### Looking among crystals of four elements for one with a given band gap

Among 11 crystals of four elements, which one reaches a band gap of 1.38 eV, within 0.10 eV? Candidates are calculated one by one with HSE12s in VASP. The crystal structures had been relaxed with PBEsol before these calculations. Each candidate's mean atomic mass is already available and listed here.

| candidate | mean atomic mass (u) |
|---|---|
| Cs2AgBiCl6 (I4/mmm) | 79.54 |
| Cu2HgSnTe4 (I-4) | 119.60 |
| InCd2CuSe4 (I-42m) | 89.88 |
| InCd2AgSe4 (I-42m) | 95.42 |
| NaInCd2Se4 (I-42m) | 84.81 |
| Cs2AgBiCl6 (P4/mmm) | 79.54 |
| Al2GaInP4 (R3m) | 45.30 |
| LiInCd2Se4 (I-42m) | 82.81 |
| ZrWMoO8 (Cm) | 45.36 |
| Cu2HgSnS4 (I-4) | 71.83 |
| Cu2HgSnSe4 (I-4) | 95.28 |

The choice is guided by a trend seen in earlier results for crystals of four elements: a higher mean atomic mass mostly goes with a smaller band gap.

Starting with LiInCd2Se4, the result is 2.23 eV.

To bring the value down, InCd2AgSe4 is next, as its mean atomic mass is higher (95.42 u). The result is 1.32 eV.

This crystal matches 1.38 eV within tolerance, which ends the search.